The target was a volume per atom of 13.234 Å³, within 0.020 Å³, for V2CuO6 (P-1), to be reached by choosing the strain along [001] under uniaxial stress. The calculations were done with HSE06 in the unnamed code. Only -2, -1, 0, +1 and +2 % were available as settings for the runs.

A first run was made at 0 %, giving 13.140 Å³.

The value so far was too low. Since stretching a crystal usually gives it more volume, the next run used +1 %, which gave 13.221 Å³.

The run at +1 % gave 13.221 Å³, close enough to 13.234 Å³, so no further runs were made. The search took two runs.